Search among crystals that contain zirconium for a specified formation energy

For 12 crystals that contain zirconium, the formation energy is computed one by one with r2SCAN+D3(BJ) using the unnamed plane-wave code, until a value of -3.54 eV/atom within 0.10 eV/atom is found.

For each candidate, the mean nearest-neighbour distance from earlier calculations is given in the table below.

| candidate | mean nearest-neighbour distance (Å) |
|---|---|
| Zr3TiSe4S4 (Cm) | 2.5518 |
| BaCaZr2O6 (Cmmm) | 2.1977 |
| ZrNb3S8 (P-3m1) | 2.4852 |
| Zr4Se3S5 (P1) | 2.5813 |
| ZrW2O8 (P-3m1) | 1.7928 |
| Zr3Te5Se (R3) | 2.8037 |
| ZrTiSi2 (Pmn2_1) | 2.5205 |
| BaCaZr2O6 (P4/mmm) | 2.2296 |
| ZrTiSe4 (C2/m) | 2.5884 |
| ZrHf3Se3S5 (Cm) | 2.5734 |
| ZrS2 (P2_1/c) | 2.5431 |
| Zr3HfSe8 (P-4m2) | 2.6659 |

Among crystals that contain zirconium, those with a larger mean nearest-neighbour distance have mostly been found to have a higher formation energy as well. The choice is guided accordingly.

The first crystal calculated is ZrS2, with a formation energy of -1.85 eV/atom. The value exceeds the target. Next, BaCaZr2O6 (Cmmm) is chosen for its smaller mean nearest-neighbour distance (2.1977 Å), and -3.56 eV/atom is obtained. This crystal is accordingly taken as the one that was looked for, and no further crystals are examined.